**Setting the transverse strain of ZrSnO3 (P4mm) by strain along [110] under uniaxial stress**

The aim is to find the strain along [110] under uniaxial stress at which ZrSnO3 (P4mm) has a transverse strain of −0.33 % to within 0.03 %, using MACE-MPA-0+D3(BJ) in MACE. We can carry out calculations at -1, -0.5, +0.5 and +1 %, and at no other settings.

At +0.5 % the result is −0.16 %. A crystal that is stretched in one direction usually shrinks across it, as is well established. With the value too high, the search moves to +1 % and obtains −0.32 %. That falls within the tolerance, which ends the search after two runs.